Question: which of 15 crystals that contain zinc has a minimum direct gap of 4.00 eV, within 0.20 eV? Minimum direct gap was calculated one candidate at a time with HSE06@PBE in GPAW. Before these calculations, all crystal structures were relaxed with PBE+D3(BJ). The mean atomic mass of each candidate is already known:

| candidate | structure | mean atomic mass (u) |
|---|---|---|
| ZnI2O6 | P3 | 46 |
| ZnSn3O4 | Pmm2 | 61 |
| MgZnBr4 | C2/m | 68 |
| ZnSnS2 | Cm | 62 |
| ZnCl2 | Pna2_1 | 45 |
| ZnPbTeSe | R3m | 120 |
| ZnSnO2 | P4/nmm | 54 |
| Zn2BrCl3 | P3m1 | 53 |
| MgZnO2 | Pmma | 30 |
| ZnCl2 | R-3m | 45 |
| ZnB2I8 | P-3m1 | 100 |
| Zn3SeS2 | C222 | 57 |
| Zn2AsBr | P2 | 71 |
| ZnSnS3 | R3c | 56 |
| ZnSnO3 | C2/m | 46 |

Earlier results for crystals that contain zinc show that those with a higher mean atomic mass mostly have a smaller minimum direct gap. That guides the choice here.

Zn2AsBr first: 1.22 eV.

Too low, so next a crystal with a lower mean atomic mass: MgZnO2 (30 u), which gives 4.03 eV.

The answer is MgZnO2, with 4.03 eV against a target of 4.00 eV, after two runs.